**Finding the biaxial strain in the (0001) plane that gives CdS (wurtzite) a chosen volume per atom**

The aim is to find the biaxial strain in the (0001) plane at which CdS (wurtzite) has a volume per atom of 25.1 Å³, within 0.1 Å³. Method: PBEsol in VASP. Runs are possible only at the following settings: -1.2, 0, +1.2 and +2.4 %.

A run at 0 % yields 24.8 Å³. So far the result is too low. Because stretching a crystal usually gives it more volume, the search moves to +2.4 %, which gives 25.4 Å³. By a straight line through the last two points, the target lies at about +1.2 %. +1.2 % is the nearest setting and gives 25.1 Å³. At +1.2 % the result is 25.1 Å³, which meets the target of 25.1 Å³ after three runs.